## Tuning the volume per atom of CsNaGeCl6 (F-43m) by biaxial strain in the (110) plane

We look for the biaxial strain in the (110) plane that brings the volume per atom of CsNaGeCl6 (F-43m) to 29.856 Å³, to within 0.040 Å³, calculating with PBEsol in GPAW 26.7.0. The settings available for the runs were -0.8, 0, +0.8 and +1.6 %, and no others.

The first run, at -0.8 %, gives 29.045 Å³. The value so far is too low. Since stretching a crystal usually gives it more volume, the next setting should lie on the side that corrects this, so we try +0.8 %, which gives 29.570 Å³. From the last two runs, a linear estimate gives about +1.67 %. We take the nearest available setting, +1.6 %, and obtain 29.841 Å³. The result is within the tolerance, so the search is complete after three runs in total.